Crystals of four elements: locating a crystal by its formation energy

Among 12 crystals of four elements, I searched for a formation energy of -2.0540 eV/atom within 0.0700 eV/atom, running HSE06 in VASP for one candidate at a time. For reference, here is the volume per atom of every candidate, taken from earlier calculations:

| candidate | structure | volume per atom (Å³) |
|---|---|---|
| CaMgPb2P4 | P222_1 | 28.46 |
| ZnHgPbSe3 | P3m1 | 30.28 |
| Al3Ga2InAs6 | P3m1 | 23.71 |
| MgVSbO6 | Cm | 11.70 |
| AlGa3Sb3P | R3m | 26.64 |
| Ca2LuRuO6 | C2/m | 12.64 |
| SrCa2AsN | P4/mmm | 23.11 |
| Sc4ZnAs4S | R3m | 26.83 |
| Li2Ga2TeSe3 | C2 | 24.89 |
| NaAlCd2Te4 | I-42m | 34.83 |
| NaAl2AgSe4 | I-4 | 25.62 |
| ScAg2BiS4 | P2/m | 21.03 |

In crystals of four elements, the volume per atom and formation energy have mostly moved together in earlier results: a larger volume per atom, a higher formation energy. That is used to pick the next candidate.

First candidate: Sc4ZnAs4S, with a formation energy of -1.0369 eV/atom. The result is too high. ScAg2BiS4, whose volume per atom is 21.03 Å³ and so smaller, gives -0.7975 eV/atom. The rule of thumb fails for ScAg2BiS4: its result is further from the target, so volume per atom is not all that counts. Since the value is too high, a smaller volume per atom is needed. MgVSbO6, with 11.70 Å³, gives -2.0647 eV/atom. This crystal meets the target within the tolerance. Total: three runs.